The target is a volume per atom of 11.57 Å³ for Fe3Co2Ni (Cmmm), to within 0.01 Å³. Runs with PBE in VASP at different values of the biaxial strain in the (010) plane are used to locate it. Only the settings -0.75, 0, +0.75 and +1.5 % were available for the runs.

A first calculation at 0 % gives a value of 11.48 Å³. With the value too low, the choice of the next setting follows from the fact that stretching a crystal usually gives it more volume. Accordingly, +0.75 % is tried next, and it yields 11.57 Å³. The result is close enough to the target of 11.57 Å³, and the search stops after two runs.